The question is at which strain along [110] under uniaxial stress the density of Ta3Ru5B2 (P4/mbm) reaches 13.65 g/cm³, within 0.01 g/cm³. Calculations with PET-MAD-S 1.6 in UPET answer it. No settings other than -3.6, -2.4, -1.2 and 0 % were accessible to the calculations.

A first calculation at -2.4 % gives 13.58 g/cm³.
Since stretching a crystal usually lowers its density and the present value is too low, -3.6 % is the natural next setting. It yields 13.66 g/cm³.
This is close enough to the target, and two runs suffice.
An interpolation between the runs places exactly 13.65 g/cm³ at about -3.45 %.